Calculations at the PET-OMAD-S level in UPET were used to locate the pressure at which AlIn2Sb2As (Imm2) attains a lattice parameter a of 4.3307 Å, to within 0.0060 Å. Runs can be carried out only at 0, 1.5, 3 and 4.5 GPa, with no intermediate settings.

At 0 GPa, the initial run returns 4.3789 Å. So far the value is too high. It is known that pressure usually shortens the lattice parameters, and the search therefore continues with 1.5 GPa, for which we obtain 4.3349 Å. With this result inside the tolerance, the search stops, having taken two runs in total.